Which of 10 crystals of space group R3m has a band gap of 1.10 eV, within 0.07 eV? The band gap is calculated for one candidate at a time with AM05 in Elk. The structures used here are not relaxed with the same method. They were relaxed earlier with PBEsol.

Below, the candidates are listed together with their mean atomic mass, which is known beforehand.

| candidate | mean atomic mass (u) |
|---|---|
| ZnCd3SeS3 | 72.22 |
| Cd2TeSe | 107.85 |
| MgZnSe2 | 61.91 |
| NaAgIBr | 84.42 |
| ZnS | 48.72 |
| NaAgBrCl | 61.55 |
| InAlSb2 | 96.33 |
| NaAgBrF | 57.44 |
| AlInP2 | 50.94 |
| MgCd3SeS3 | 67.09 |

Among crystals of space group R3m, a higher mean atomic mass mostly goes with a smaller band gap, as earlier results show. We use this to choose among the candidates.

Candidate 1 is NaAgBrF, with a calculated band gap of 1.26 eV.

This is too high, so the next candidate should have a higher mean atomic mass. We take MgZnSe2, whose mean atomic mass is 61.91 u. It gives 1.67 eV.

For MgZnSe2, the value went the wrong way, contrary to the rule of thumb. This shows that the mean atomic mass is not the only factor. We continue. To lower the result, we choose a higher mean atomic mass. The candidate ZnCd3SeS3 (72.22 u) gives 1.12 eV.

No further crystals need to be checked, because this result is within the tolerance. This crystal is the one that was looked for.